Question: at which strain along [010] under uniaxial stress does the density of WMo (Amm2) reach 14.87 g/cm³, within 0.01 g/cm³? We answer this with PBEsol calculations in GPAW. Only the settings -1.5, -0.75, 0, +0.75 and +1.5 % are available for runs.

The search begins at +0.75 %, with a result of 14.93 g/cm³. The last result is too high. The relevant physics is that stretching a crystal usually lowers its density. +1.5 % lies on the side this suggests. Its result is 14.87 g/cm³. That is close enough to 14.87 g/cm³. We stop after two runs.